### Selecting from crystals that contain copper by mean nearest-neighbour distance

Using PET-OMat-S in UPET, candidates from 14 crystals that contain copper are calculated one after another until one has a mean nearest-neighbour distance of 2.75 Å, within 0.03 Å.

The candidates and their known mean atomic masses:

```
candidate,mean atomic mass (u)
AlCuSe2 (I-42d),62.12
CuPbH3 (cubic perovskite),54.75
CuAu3Sn4 (P-3m1),141.16
InCuAg (P-6m2),95.41
Ta4Co7Cu (C2/m),99.99
AlCuMo2 (P4/mmm),70.61
BaTiCuH6 (F-43m),28.31
Ni2CuSn (P4/mmm),74.91
LiCu2H6 (P321),15.56
Co2Cu (P4/mmm),60.47
InCu2Ag3 (P-6m2),94.25
InCuPtPb (F-43m),145.16
NiCuRhRu (F-43m),81.55
ZrZnCuAgSe4 (I-4),80.49
```

Earlier results show a pattern for crystals that contain copper. Those with a higher mean atomic mass mostly also have a larger mean nearest-neighbour distance, which guides the next pick.

ZrZnCuAgSe4 is run first and yields 2.49 Å. Below the target. A higher mean atomic mass is tried with Ta4Co7Cu (99.99 u), which gives 2.50 Å. That is too low, so a crystal with a higher mean atomic mass is next: CuAu3Sn4, at 141.16 u. It gives 2.76 Å. This crystal is the one looked for, found after three runs.